At which pressure does the mean nearest-neighbour distance of Mg3ZnO4 (R-3m) come to 2.102 Å, within 0.002 Å? This was determined from SevenNet-l3i5 calculations performed in SevenNet. Runs are available at 0, 3, 6 and 9 GPa and at no other settings.

At 0 GPa, the initial run gave a value of 2.128 Å. The next setting, 3 GPa, was selected on physical grounds: the value so far was too high, and pressure usually brings the atoms closer together. This run gave 2.114 Å. The last two results, joined by a straight line, point to about 5.6 GPa. A calculation at the nearest available setting, 6 GPa, gave 2.101 Å. With this value inside the tolerance, the search was concluded.

For reference, the runs described above are summarised below in chronological order.

<table>
<tr><th>pressure (GPa)</th><th>mean nearest-neighbour distance (Å)</th></tr>
<tr><td>0</td><td>2.128</td></tr>
<tr><td>3</td><td>2.114</td></tr>
<tr><td>6</td><td>2.101</td></tr>
</table>